Calculations with PBEsol in VASP 6.6.1 were used to determine the biaxial strain in the (0001) plane for which KBrO3 (R3m) reaches a minimum optical phonon frequency of 95 cm⁻¹, within 1 cm⁻¹. The available runs are restricted to 0, +1.2, +2.4 and +3.6 %, and intermediate settings were not computed.

At 0 %, the starting point, the result is 99 cm⁻¹. With the first run at an extreme setting giving too high a value, there was only one way to go, and +1.2 % was run next, giving 95 cm⁻¹. With this the target of 95 cm⁻¹ is met within the tolerance, and the search is complete.